Finding the biaxial strain in the (010) plane that gives Li2HfMoO6 (C2) the band gap I want

Which biaxial strain in the (010) plane brings the band gap of Li2HfMoO6 (C2) to 5.18 eV, within 0.01 eV, can be answered with PBE0@PBE calculations in GPAW 26.7.0, and that is what was done here. Before these calculations, all structures had been relaxed with PBE. Only -2.4, -1.6, -0.8 and 0 % are available as settings for the runs.

At -1.6 %, the first result is 5.13 eV.

That is too low, and since a single run does not show which way to go, a second run was made at -2.4 %, giving 5.09 eV.

A straight line through the last two runs reaches the target at about -0.60 %. The nearest available setting is -0.8 %, which gives 5.18 eV.

That is within the tolerance of the target, so the search stops here.